Our target is a defect formation energy of 7.57 eV, with a tolerance of 0.10 eV, somewhere among 10 point defects in crystals that contain gallium. We calculate the candidates one by one with PBE+D3(BJ) in Quantum ESPRESSO.

We start from the outward shift of the neighbours of the candidates, taken from earlier calculations and collected in the table below.

| candidate | crystal structure | defect | mean outward shift of neighbours (Å) |
|---|---|---|---|
| GaBPN | P-6m2 | Ga vacancy, cell of 35 atoms | 0.082 |
| Ga3InTeSe3 | P3m1 | Se vacancy (site 2 of 3), −2.4% biaxial strain in the (0001) plane, cell of 31 atoms | -0.282 |
| GaInS2 | R3m | S vacancy (next to 3 In), cell of 27 atoms | -0.271 |
| GaIn3Te2Se2 | P3m1 | In vacancy (site 3 of 3), cell of 31 atoms | -0.762 |
| Ga4Se3S | P3m1 | Ga-on-Se antisite (site 1 of 3), cell of 32 atoms | 0.026 |
| Ga3InSe3S | P3m1 | Ga vacancy (site 3 of 3), cell of 31 atoms | -0.449 |
| GaIn3Se4 | P3m1 | In vacancy (site 2 of 3), cell of 31 atoms | -0.407 |
| Ga2In2TeSe3 | P3m1 | Te vacancy, −3% biaxial strain in the (0001) plane, cell of 31 atoms | -0.351 |
| GaIn2S4 | P3m1 | S vacancy (next to 3 In), cell of 27 atoms | -0.494 |
| GaIn3Se3S | P3m1 | Se vacancy (site 1 of 3), cell of 31 atoms | -0.283 |

The search is guided by a trend seen in earlier results for point defects in crystals that contain gallium. Those with a larger outward shift of the neighbours mostly also have a higher defect formation energy.

1. The first candidate is the Te vacancy in Ga2In2TeSe3, and its defect formation energy comes out as 0.45 eV.
2. The target lies above this result, so the search continues with the Ga vacancy in GaBPN, which has a larger outward shift of the neighbours of 0.082 Å. It yields 7.62 eV.

Its result is within the tolerance, so the search stops here with this crystal as the answer.